For Ga2O3 (C2/m), which biaxial strain in the (100) plane gives a minimum direct gap of 2.146 eV, within 0.010 eV? We answer this with calculations in GPAW, using WC. Before these calculations, the structures were relaxed with r2SCAN. Runs are possible at -2.4, -1.2, 0, +1.2 and +2.4 % and at no other settings.

At 0 %, the starting point, the result is 2.196 eV.
Too high, then. Since one run alone does not indicate the direction, we make a second at +1.2 % and obtain 2.140 eV.
The result falls within the tolerance, so no further runs are needed. In all, two runs were made.
Between the runs, the value should equal 2.146 eV exactly at about +1.07 %, by interpolation.